Searching crystals that contain tin for a crystal with a wanted volume per atom

Among 12 crystals that contain tin, we look for a volume per atom of 21.9 Å³, allowing 0.6 Å³. Candidates are calculated one after another with r2SCAN in VASP. The table below gives the known mean atomic mass of every candidate.

| candidate | mean atomic mass (u) |
|---|---|
| WSnO4 (Pnna) | 61.1 |
| Nb6AlSnC2 (Fm-3m) | 72.7 |
| Cu3Sn2Bi3 (P4mm) | 131.9 |
| Li2ZnSnS4 (I-42m) | 40.8 |
| ZnSnB4 (Pmmm) | 37.9 |
| Si5Sn (Imm2) | 43.2 |
| MgSnAs2 (R3m) | 73.2 |
| ZnCu2SnSeS3 (C2) | 60.8 |
| Sn3PbSe4 (Pm-3m) | 109.9 |
| LaNbSn2O6 (R-3) | 56.5 |
| TiSn (NiAs type) | 83.3 |
| Y4Hf2TiSnO14 (C2/m) | 50.1 |

Since earlier results for crystals that contain tin mostly pair a higher mean atomic mass with a larger volume per atom, we choose candidates accordingly. LaNbSn2O6 comes first, and its volume per atom is 15.3 Å³. The result is below the target. Next is TiSn, with a higher mean atomic mass of 83.3 u, giving 22.3 Å³. The search ends here, since this crystal is the one that matches 21.9 Å³.